The aim was to find, among 14 crystals of space group P-3m1, a crystal whose density is 6.5 g/cm³ to within 0.3 g/cm³. Each candidate was calculated separately using rev-vdW-DF2 in CP2K. The candidates and their known mean atomic masses are as follows.

<table>
<tr><th>candidate</th><th>mean atomic mass (u)</th></tr>
<tr><td>GaBiI</td><td>135.20</td></tr>
<tr><td>PtSnS4</td><td>73.67</td></tr>
<tr><td>Pb2Bi2Se5</td><td>136.36</td></tr>
<tr><td>Na2PtF6</td><td>39.45</td></tr>
<tr><td>K2PtF6</td><td>43.03</td></tr>
<tr><td>ZrTi2C3</td><td>37.17</td></tr>
<tr><td>ZrTa2C3</td><td>81.53</td></tr>
<tr><td>ReMoS4</td><td>68.40</td></tr>
<tr><td>BaMg2Sb2</td><td>85.89</td></tr>
<tr><td>Ti2PtSe2S4</td><td>64.11</td></tr>
<tr><td>Ta2NbC3</td><td>81.81</td></tr>
<tr><td>WMoS4</td><td>68.01</td></tr>
<tr><td>HfSn3Se8</td><td>97.20</td></tr>
<tr><td>HfSn3S8</td><td>65.92</td></tr>
</table>

The choice of the next candidate is guided by earlier results for crystals of space group P-3m1, in which a higher mean atomic mass mostly coincided with a higher density. The calculation for ZrTi2C3, the first candidate, gives 5.6 g/cm³. The value is too low. Moving to a higher mean atomic mass, the next candidate was K2PtF6, with 43.03 u, and it gave 4.8 g/cm³. For K2PtF6, the outcome departed from the target instead of approaching it, indicating that the mean atomic mass is only a rough guide. Since the result is below the target, I chose a crystal with a higher mean atomic mass, namely Ti2PtSe2S4 (64.11 u), which gave 5.3 g/cm³. Since the result is below the target, I chose a crystal with a higher mean atomic mass, namely Ta2NbC3 (81.81 u), which gave 12.2 g/cm³. Draw a straight line through the last two points. It reaches the target at a mean atomic mass of roughly 67.19 u. WMoS4, at 68.01 u, is the closest match left. It gives 6.2 g/cm³. The result agrees with 6.5 g/cm³, which identifies this crystal as the one sought.